Which strain along [100] under uniaxial stress gives Al5InSb6 (C222) a minimum direct gap of 1.15 eV, within 0.01 eV? Runs with PBE in CP2K are used to find it. The input structures had been relaxed with PBEsol. Runs are available only at 0, +1.2, +2.4 and +3.6 %.

The first run, at 0 %, gives 1.20 eV. The starting setting was the most extreme one available. Its value exceeded the target. Settings on the far side do not exist, so the search moved the other way. With +2.4 %, the value is 1.10 eV. The last two runs, joined by a straight line, point to about +1.2 %. The next run is at +1.2 %, the nearest setting. It gives 1.16 eV. This value lies close enough to the target of 1.15 eV. The search is complete.

Each run described above appears in the table below. The order is the order of computation.

```
strain (%)  minimum direct gap (eV)
0                              1.20
2.4                            1.10
1.2                            1.16
```